### Maximum gap near the Fermi level across point defects in crystals that contain aluminium: locating a wanted value

Which of 10 point defects in crystals that contain aluminium has a maximum gap near the Fermi level of 1.790 eV, within 0.050 eV? We answer this by calculating the maximum gap near the Fermi level with PBEsol in the unnamed plane-wave code, one candidate after the other.

The following table gives the distance to the site's neighbours for each candidate, as obtained in earlier calculations.

| candidate | crystal structure | defect | mean distance to neighbours (Å) |
|---|---|---|---|
| Al2Ga3As5 | R3m | P-doped, cell of 40 atoms | 2.39 |
| AlGa2N3 | Imm2 | 10% Sn | 2.09 |
| AlGaInP3 | P3m1 | Mg-doped, cell of 24 atoms | 2.49 |
| Al4CO4 | Cmc2_1 | 6.25% Pb | 2.27 |
| Al2GaInO6 | Cm | Hg-doped, cell of 40 atoms | 2.12 |
| AlGaP2Se8 | C2 | 6.25% Cl | 2.55 |
| Al4C3 | R-3m | Sb-doped, cell of 63 atoms | 2.45 |
| MgAl2O4 | spinel | S-doped, cell of 56 atoms | 2.27 |
| ZnAlNO | Pmc2_1 | As-doped, cell of 32 atoms | 2.32 |
| Al2GaInP4 | R3m | Cd-doped, cell of 32 atoms | 2.49 |

In earlier results for point defects in crystals that contain aluminium, the maximum gap near the Fermi level has mostly been smaller where the distance to the site's neighbours is larger, so the distance to the site's neighbours serves as a guide for picking candidates.

The first candidate is AlGa2N3 with 10% Sn, and its maximum gap near the Fermi level comes out as 1.985 eV. The target lies below this result, so the search continues with Hg-doped Al2GaInO6, which has a larger distance to the site's neighbours of 2.12 Å. It yields 1.875 eV. The result is above the target. We move to a crystal with a larger distance to the site's neighbours, Al4CO4 with 6.25% Pb at 2.27 Å, and obtain 1.790 eV. Since this matches 1.790 eV within the tolerance, the search ends with this crystal.